### Mean nearest-neighbour distance of Ag (fcc) as a function of pressure

At which pressure does the mean nearest-neighbour distance of Ag (fcc) reach 2.8525 Å, within 0.0020 Å? Calculations with PBEsol in GPAW 26.7.0 answer this. The runs are limited to 0, 1.5, 3, 4.5 and 6 GPa.

The first run, at 0 GPa, gives 2.8646 Å. The value so far is too high. We know that pressure usually brings the atoms closer together. This points to 3 GPa as the next setting. It gives 2.8421 Å. A straight line through the last two runs reaches the target at about 1.6 GPa. The nearest available setting is 1.5 GPa. It gives 2.8530 Å. The tolerance is met, so the search ends. It took three runs in total.